### A target volume per atom for PdPtTe2 (P-3m1) and the strain along [1-100] under uniaxial stress that yields it

The volume per atom of PdPtTe2 (P-3m1) depends on the strain along [1-100] under uniaxial stress. We look for the strain along [1-100] under uniaxial stress that gives 21.200 Å³, within 0.008 Å³. For this we run PBEsol calculations in VASP. Only a fixed set of settings is available. These are -1.2, 0, +1.2 and +2.4 %.

A first run at 0 % gives 21.217 Å³.

Our value is too high. It is known that stretching a crystal usually gives it more volume. This points to -1.2 % as the next setting. With -1.2 %, the value is 21.175 Å³.

The target, 21.200 Å³, falls between the results for -1.2 % and 0 %. No setting lies between these two. Neither result is close enough. The best available is 0 %, which gives 21.217 Å³. Linear interpolation puts the target at about -0.5 %.